Exercise: which of 9 crystals of space group Amm2 that contain selenium has a minimum optical phonon frequency of 48.4 cm⁻¹, within 1.0 cm⁻¹? The minimum optical phonon frequency is calculated with Stillinger-Weber in LAMMPS, one candidate at a time. Earlier calculations give the volume per atom of each candidate. They are listed below.

| candidate | volume per atom (Å³) |
|---|---|
| Zn4TeSe2S | 23.60 |
| ZnHg3Se4 | 26.71 |
| Hg4TeSe2S | 28.60 |
| ZnHg3TeSe2S | 27.05 |
| Zn7HgTe2Se6 | 24.89 |
| Cd7HgTe2Se6 | 29.22 |
| Zn3CdSeS3 | 21.81 |
| CdHg3SeS3 | 25.74 |
| Zn2Cd2TeSeS2 | 25.11 |

To choose, we look at earlier results for crystals of space group Amm2 that contain selenium. There, a lower minimum optical phonon frequency mostly goes with a larger volume per atom.

1. We start with ZnHg3TeSe2S. The result is 44.0 cm⁻¹.
2. The value falls short of the target. Next is CdHg3SeS3, with a smaller volume per atom, namely 25.74 Å³. The calculation gives 58.0 cm⁻¹.
3. By a linear estimate, the target needs a volume per atom of about 26.64 Å³. The nearest crystal left is ZnHg3Se4, with 26.71 Å³. Its value is 48.0 cm⁻¹.

The search ends here, since this crystal is the one we looked for.